Out of 13 crystals that contain tellurium, the goal is one with a band gap of 5.067 eV, within 0.200 eV. Candidates are calculated one after another with HSE06@PBE in GPAW. Before these calculations, the structures had been relaxed with a different method, PBEsol. For each candidate the mean atomic mass is already available:

```
candidate     structure  mean atomic mass (u)
MgZnCd2Te4         Pmm2                 103.1
Bi2Sb2Te3S3          Cm                 114.0
ZnPbTe2           P-4m2                 131.9
CdSnTe2           P-4m2                 121.6
NaLaTe2            R-3m                 104.3
Pb3TeSeS           P3m1                 143.4
GeTe2O6          P2_1/c                  47.1
MgCdTe2              Cm                  98.0
ZnCdSnTe3          P3m1                 113.2
InAgTeS      I2_12_12_1                  95.6
Zn3CdTe4          P-43m                 102.4
K4SnTe4           P-43m                  87.3
K3NaTe2O6           P-3                  41.0
```

What helps in picking candidates is that, for crystals that contain tellurium, earlier results mostly pair a higher mean atomic mass with a smaller band gap.

The first candidate is Pb3TeSeS, and its band gap comes out at 0.697 eV.

To bring the value up, the next candidate needs a lower mean atomic mass. That is GeTe2O6, with 47.1 u, which gives 5.122 eV.

So this crystal is the one, found after two runs.